### Biaxial strain in the (001) plane needed for a chosen minimum direct gap in LiC (Immm)

We look for the biaxial strain in the (001) plane at which LiC (Immm) has a minimum direct gap of 3.27 eV, within 0.01 eV. The runs use WC in SIESTA. We can only run the calculations at -0.8, 0, +0.8 and +1.6 %.

The first run, at +0.8 %, gives 3.20 eV.

Below target. With only one run the direction is unclear, so we test 0 %, which gives 3.13 eV.

A linear estimate from the last two runs points to about +1.60 %. We run the nearest setting, +1.6 %, and get 3.27 eV.

The value is close enough. The search ends after three runs.